To find where the mean nearest-neighbour distance of TlBiS2 (R-3m) equals 2.8755 Å within 0.0009 Å, we vary the strain along [11-20] under uniaxial stress and calculate each setting with LDA in SIESTA 5.4.2. We compute this quantity only at -3.6, -2.4, -1.2 and 0 %.

Starting at 0 %, we obtain a value of 2.8876 Å. Because stretching a crystal usually moves its atoms apart and the present value is too high, we choose -1.2 % as the next setting. It gives 2.8826 Å. Drawing a straight line through the two latest results places the target at about -2.9 %. At the nearest setting, -2.4 %, we find 2.8779 Å. Since the step points in the right direction but is too small, the next run is at -3.6 %. It yields 2.8736 Å. The results for -3.6 % and -2.4 % enclose the target of 2.8755 Å, but the available settings do not allow a closer approach. The nearest result comes from -3.6 % and equals 2.8736 Å. Linear interpolation gives an estimate of about -3.1 % for the target.